The aim is to identify, among 13 crystals with the Heusler structure, a crystal whose linear thermal expansion coefficient at 300 K is 15.3 ×10⁻⁶/K within 0.5 ×10⁻⁶/K. Calculations with PET-OMAD-S in UPET are performed on one candidate at a time. The table below lists the shear modulus of every candidate, taken from earlier calculations.

| candidate | shear modulus (GPa) |
|---|---|
| Y2TlAg | 26 |
| ScGaNi2 | 44 |
| TiAlNi2 | 65 |
| MgAlAg2 | 26 |
| ScAlAg2 | 29 |
| YCu2Pb | 27 |
| ZrAlNi2 | 37 |
| Zn2AgAu | 26 |
| TiAlRu2 | 96 |
| ScInAg2 | 30 |
| ZrCdAg2 | 35 |
| TiAlCu2 | 50 |
| NbWMo2 | 91 |

Earlier results for crystals with the Heusler structure show that those with a higher shear modulus mostly have a smaller linear thermal expansion coefficient at 300 K, and this tendency guides the choice of candidates.

The initial candidate, NbWMo2, gives a value of 5.2 ×10⁻⁶/K. The value lies below the target. The next candidate is therefore ScGaNi2, with a lower shear modulus of 44 GPa, and its calculation yields 14.6 ×10⁻⁶/K. The last two results, taken along a straight line, suggest a shear modulus near 40 GPa. Among those not yet calculated, ZrAlNi2 comes closest at 37 GPa. Its result is 13.5 ×10⁻⁶/K. The result for ZrAlNi2 moved away from the target, contrary to the rule of thumb, which shows that the shear modulus does not determine the outcome alone. The search continues nonetheless. As the result is too low, ScAlAg2 is chosen next, its shear modulus of 29 GPa being lower. It produces 16.9 ×10⁻⁶/K. A straight line through the last two results places the target at a shear modulus of about 33 GPa. Among the remaining candidates, ZrCdAg2 comes nearest, with 35 GPa, and gives 15.0 ×10⁻⁶/K. The result matches the target of 15.3 ×10⁻⁶/K, so this crystal is the one sought, found after five runs.